Which of 12 crystals of three elements has a minimum direct gap of 0.68 eV, to within 0.10 eV? To find out, the minimum direct gap is calculated for one candidate at a time with r2SCAN in the unnamed plane-wave code.

The table that follows sets out the volume per atom for each candidate, taken from earlier calculations.

```
candidate         volume per atom (Å³)
Zn2SeO (P-4m2)                  16.381
Mg4TeS3 (Pm)                    25.049
HgSO4 (Pmn2_1)                  12.844
Cd4Te3Se (Pm)                   33.587
CaCu2Se2 (P-3m1)                19.512
GaIn3P4 (R3m)                   24.381
MgCd3Se4 (R-3m)                 22.397
SrZrO3 (P4mm)                   14.325
LaScO3 (I4/mcm)                 13.187
Hf3TiO8 (I-42m)                 10.894
Ba2PdO3 (Immm)                  17.505
NaCdSb (Pnma)                   26.933
```

The choice is guided by what earlier results show for crystals of three elements: those with a larger volume per atom mostly have a smaller minimum direct gap.

First up is Zn2SeO: its minimum direct gap comes out at 0.97 eV.

That is too high, so the next candidate should have a larger volume per atom: Ba2PdO3, with 17.505 Å³. It gives 0.81 eV.

Too high, so we turn to a larger volume per atom, choosing CaCu2Se2 (19.512 Å³), which gives 1.17 eV.

The result for CaCu2Se2 moved away from the target, against the rule of thumb, so the volume per atom is not all that counts. The search goes on. To bring the value down, the next choice has a larger volume per atom: MgCd3Se4, at 22.397 Å³, giving 0.62 eV.

This is the crystal being sought, so the search ends here.